Here we search for the share of Sr replaced by Ca that gives Sr2TiPbO6 (I4/m) a volume per atom of 12.62 Å³, to within 0.04 Å³. The calculations are done with PBEsol, using VASP 6.6.1. It helps to know from the start that runs are possible only at 0, 25, 50, 75 and 100 % and at no setting in between.

To start, we run the calculation at 50 %. It gives 12.80 Å³. This is too high. From one run alone we cannot tell which way to move, so a second run is made at 25 %. It gives 13.00 Å³. A linear estimate from the last two runs puts the target at about 73 %. The nearest setting we can use is 75 %, which gives 12.64 Å³. That result lies within the tolerance, and we can stop here. The search took three runs.